# The strain along [001] under uniaxial stress at which Si (diamond) attains a given uniaxial stress

The strain along [001] under uniaxial stress is sought at which Si (diamond) has a uniaxial stress of 1.3 GPa, within 0.2 GPa, using calculations with PET-OMat-S in UPET. No settings other than -2, -1, +1 and +2 % were accessible to the calculations.

The search starts at -2 %, which gives -2.3 GPa.

Since more stretching needs more tensile stress and the present value is too low, +1 % is the natural next setting. It yields 1.2 GPa.

This lies within the tolerance, and the search ends after two runs.